The question here is which of the 13 crystals that contain silicon comes to a minimum direct gap of 2.86 eV, to within 0.20 eV. Calculations are done one candidate at a time, with PBEsol in Quantum ESPRESSO. The candidates and their formation energies, as obtained in earlier calculations, are as follows:

\begin{tabular}{lrr}
\hline
candidate & structure & formation energy (eV/atom) \\
\hline
La4SiO8 & C2/m & -3.13 \\
Si3SnC4 & P-43m & 0.07 \\
Si5PbC6 & P3m1 & 0.16 \\
ZrSi2GeO8 & Pm & -2.59 \\
ZnAl6SiN8 & Pm & -1.32 \\
Hf2Si3C5 & P3m1 & -0.09 \\
SiGe3Sn2N8 & C2/m & -0.13 \\
HfSi3O8 & C2 & -2.96 \\
Rb2SiF6 & Fm-3m & -3.20 \\
SiGeO4 & F-43m & -2.20 \\
Ag2SiF6 & Fm-3m & -2.17 \\
Cd4Si2GeSnN8 & P1 & -0.31 \\
CdCu2SiSe4 & I-4 & -0.34 \\
\hline
\end{tabular}

Earlier work on crystals that contain silicon suggests that their formation energies and minimum direct gaps mostly move in opposite directions, a higher formation energy going with a smaller minimum direct gap. That guided the selection here. The search begins with SiGe3Sn2N8, whose minimum direct gap comes out at 0.94 eV. As the result falls short of the target, the next candidate has a lower formation energy. ZnAl6SiN8 (-1.32 eV/atom) yields 2.76 eV. That matches 2.86 eV closely enough, so the search stops after two runs.